We want to find the biaxial strain in the (010) plane at which GaCuW2O8 (P2) attains a density of 7.704 g/cm³, to within 0.006 g/cm³. This is done with a series of calculations using PBE in VASP 6.6.1. In answering it, we can draw only on calculations at 0, +0.5, +1 and +1.5 %, the settings at which runs are possible.

At 0 %, the initial run gives a value of 7.825 g/cm³. The result up to this point is too high. It is known that stretching a crystal usually lowers its density, so the setting has to be shifted accordingly, and with +1 % the calculation gives 7.747 g/cm³. A linear estimate from the last two runs places the target at roughly +1.55 %, so the next run is at the nearest available setting, +1.5 %. It gives 7.707 g/cm³. Since this is within the tolerance, no further runs are needed, and the search ends after three runs.